### Finding the biaxial strain in the (0001) plane that gives ZrHf2TiSe8 (P-3m1) a chosen in-plane stress

The question is this. At what biaxial strain in the (0001) plane does the in-plane stress of ZrHf2TiSe8 (P-3m1) reach −3.252 GPa, within 0.300 GPa? We answer it with rev-vdW-DF2 calculations in Quantum ESPRESSO 7.5. The available settings are -2.4, -1.2, +1.2 and +2.4 %. No others can be run.

We start at +2.4 %. The result is 2.873 GPa. The result so far is too high. Physics gives a guide here: more stretching needs more tensile stress. Following it, we choose +1.2 % and obtain 1.466 GPa.

From the last two runs, a linear estimate gives roughly −2.8 %. The closest setting we can use is −2.4 %. There the value is −3.220 GPa. That lies within the tolerance. The search is complete after three runs.

All of these runs are collected in the following table. They appear in the order they were carried out.

```
strain (%)  in-plane stress (GPa)
2.4                         2.873
1.2                         1.466
−2.4                       −3.220
```